The formation energy of crystals that contain tantalum and the search for a target value

We want to find which of 11 crystals that contain tantalum has a formation energy of −1.542 eV/atom, within 0.060 eV/atom. We calculate the formation energy for one candidate at a time with PBE in SIESTA.

The table below lists the volume per atom for each candidate, taken from earlier calculations.

```
candidate  structure  volume per atom (Å³)
TaNbS5          I4mm                34.133
YTaMo4         F-43m                18.469
TaNbMoSi6     P222_1                14.345
TaAlRu2      Heusler                14.841
TaVSe5          I4mm                37.940
ScTaO4          C2/c                11.305
TaVW2           P2/m                16.036
TaNbMnMo3        R3m                16.381
Ti3TaN4        P-3m1                10.229
TaNb2C3        P-3m1                11.297
TiTaAlC          R3m                14.392
```

Earlier results show a trend for crystals that contain tantalum. When their volume per atom is larger, their formation energy is mostly higher as well, so I let this guide the choice. The first candidate is TaNbMnMo3, and its formation energy is 0.037 eV/atom. Since the last value is too high, the next candidate is Ti3TaN4, with a smaller volume per atom of 10.229 Å³. We obtain −1.530 eV/atom. This matches −1.542 eV/atom within the tolerance, so the search ends here after two runs.